## Finding the biaxial strain in the (001) plane that gives MgZnO2 (P4/mmm) a chosen birefringence

The question here is at which biaxial strain in the (001) plane the birefringence of MgZnO2 (P4/mmm) reaches 0.000, within 0.002. We answer it with PBEsol calculations in Quantum ESPRESSO. The choice is limited to -3, -1.5, 0, +1.5 and +3 %. Runs at other settings are not possible.

The first run, at +1.5 %, gives -0.007. The result lies below the target, but a single run says nothing about the direction. A second run at +3 % gives -0.021. That step moved away from the target. The next run is at -1.5 %, on the other side, and gives 0.017. The last two points, joined by a straight line, suggest about +0.5 %. We take the nearest available setting, 0 %, which gives 0.005. This search finds no suitable setting. The results for 0 % and +1.5 % lie on opposite sides of 0.000, and neither is within the tolerance. The nearer is 0 %, at 0.005. If the result changes linearly between them, the target corresponds to about +0.6 %.